Matching a wanted maximum zone-centre phonon frequency without LO shift within a set of crystals that contain antimony

Which of 9 crystals that contain antimony has a maximum zone-centre phonon frequency without LO shift of 177.72 cm⁻¹, within 20.00 cm⁻¹? The maximum zone-centre phonon frequency without LO shift is calculated for one candidate at a time, with PBEsol in the unnamed code.

Earlier calculations report the volume per atom for all candidates. The values are collected in the following table.

```
candidate	volume per atom (Å³)
LuPtSb (half-Heusler)	22.38
LaAg2SbSe2O2 (P4mm)	18.40
In2BSb3 (P-3m1)	23.46
CdSnSb2 (R3m)	34.33
Ni3Sb (P6_3/mmc)	12.43
B7Sb2As2P3 (R3m)	13.86
Ga5Sb2As3 (Imm2)	24.90
K5CuSb2 (R-3m)	34.86
NbAl2SbO8 (Cm)	11.81
```

Among crystals that contain antimony, a larger volume per atom mostly goes with a lower maximum zone-centre phonon frequency without LO shift. This follows from earlier results and guides the search.

1. First, B7Sb2As2P3 is calculated. The result is 793.63 cm⁻¹.
2. Since the value is too high, we move to a larger volume per atom. The candidate is CdSnSb2 (34.33 Å³), which gives 181.16 cm⁻¹.

The result is close enough to the target of 177.72 cm⁻¹. This crystal is the answer, found after two runs.